Exercise: at which biaxial strain in the (001) plane does the density of NbVO5 (Cm) reach 4.03 g/cm³, within 0.01 g/cm³? Calculations with PBEsol in VASP answer this. The available settings are limited to -1.6, -0.8, 0, +0.8 and +1.6 %.

A first run at 0 % yields 4.10 g/cm³. The value is too high. We know that stretching a crystal usually lowers its density, so +1.6 % is the setting to try, and it yields 4.03 g/cm³. This lies within the tolerance, so the search ends after two runs.